**The maximum zone-centre phonon frequency without LO shift of crystals that contain barium and a search for a chosen value**

Among 10 crystals that contain barium, I searched for the one whose maximum zone-centre phonon frequency without LO shift is 764.0 cm⁻¹, with a tolerance of 20.0 cm⁻¹. I calculated the maximum zone-centre phonon frequency without LO shift for each candidate in turn using r2SCAN in VASP 6.6.1. I started from earlier calculations of the mean nearest-neighbour distance, which I collected for all candidates in this table:

| candidate | mean nearest-neighbour distance (Å) |
|---|---|
| Ba2NCl (R-3m) | 2.92 |
| BaH2 (fluorite) | 2.74 |
| BaAlSn (P-6m2) | 3.03 |
| Ba3BiN (Pm-3m) | 3.00 |
| BaPbO2 (P4/mmm) | 2.68 |
| BaPd2Sb2 (P4/mmm) | 2.90 |
| BaHgO2 (R-3m) | 2.16 |
| BaN2 (I4/mmm) | 1.72 |
| BaTiO3 (cubic perovskite) | 2.16 |
| Ba2ZrTiO6 (Fm-3m) | 2.18 |

I chose the next candidate based on earlier results for crystals that contain barium, where a larger mean nearest-neighbour distance usually comes with a lower maximum zone-centre phonon frequency without LO shift.

I started with BaN2, which gave 1606.2 cm⁻¹.

The value was too high. I therefore picked BaPbO2, with a larger mean nearest-neighbour distance of 2.68 Å, and got 299.2 cm⁻¹.

The value was too low. I therefore picked Ba2ZrTiO6, with a smaller mean nearest-neighbour distance of 2.18 Å, and got 782.6 cm⁻¹.

That meets the target of 764.0 cm⁻¹ within the tolerance, so this is the crystal I wanted, found after three runs.